**Which biaxial strain in the (0001) plane brings the volume per atom of CsRe2BiO8 (P-3m1) to a set value?**

For CsRe2BiO8 (P-3m1), find the biaxial strain in the (0001) plane that gives a volume per atom of 21.737 Å³, to within 0.050 Å³. You compute each setting with r2SCAN in VASP. For this task, you pick your runs from -3, -1.5, 0, +1.5 and +3 % and from nothing else.

Run one uses -3 % and returns 21.488 Å³.

The current value is too low. From physics we know that stretching a crystal usually gives it more volume, so -1.5 % is the sensible next choice. It yields 21.714 Å³. This lies within the tolerance, so the search stops.